## Which of the films that contain phosphorus comes closest to a target electron affinity?

Which of 11 films that contain phosphorus has an electron affinity of 4.37 eV, within 0.07 eV? The electron affinity is calculated with PBE in Quantum ESPRESSO, one candidate at a time. We start from known values. The band gap of each candidate has been calculated before, and the table shows the results.

| candidate | crystal structure | film | band gap (eV) |
|---|---|---|---|
| Al6Sb2AsP3(100) | C2 | 18.4 Å | 0.776 |
| Ga5As2P3(100) | I-4m2 | 4.0 Å | 1.735 |
| Mg2PCl(11-20) | P3m1 | 7.9 Å | 1.533 |
| Al2PN(11-20) | P3m1 | 3.5 Å | 2.618 |
| B7As2P5(110) | – | 11 Å, As at the surface | 0.346 |
| AlIn4As2P3(11-20) | R3m | 6.3 Å | 0.651 |
| Li2Zn2AsP(11-20) | R3m | 8.3 Å | 1.147 |
| Li3PSe2S2(110) | Fmm2 | 5.8 Å | 2.270 |
| GaAlP2(100) | P-4m2 | 5.8 Å | 0.528 |
| AlGa2AsPN(010) | – | 7 Å, As at the surface | 1.740 |
| AlGa2B2P5(11-20) | R3m | 7.2 Å | 0.972 |

Earlier calculations on films that contain phosphorus show that the electron affinity mostly decreases as the band gap increases. This rule, which we apply only to films that contain phosphorus, guides the choice.

1. The first candidate is Li3PSe2S2(110), and its electron affinity comes out as 3.18 eV.
2. Since the value is too low, we look for a smaller band gap. Li2Zn2AsP(11-20), at 1.147 eV, gives 2.92 eV.
3. Here the guide fails, since Li2Zn2AsP(11-20) moved away from the target. The band gap is only part of the story, so we keep searching. We are below the target, so we move to B7As2P5(110), with a smaller band gap of 0.346 eV. Its result is 4.91 eV.
4. From a straight line through the last two results we estimate a band gap of 0.563 eV. The nearest candidate left is GaAlP2(100), with 0.528 eV, giving 5.04 eV.
5. For GaAlP2(100) the result moved the wrong way. The band gap is a useful guide but not a complete one, so we continue. Since the value is too high, we look for a larger band gap. AlGa2B2P5(11-20), at 0.972 eV, gives 4.38 eV.

That matches the target of 4.37 eV, and the search is complete.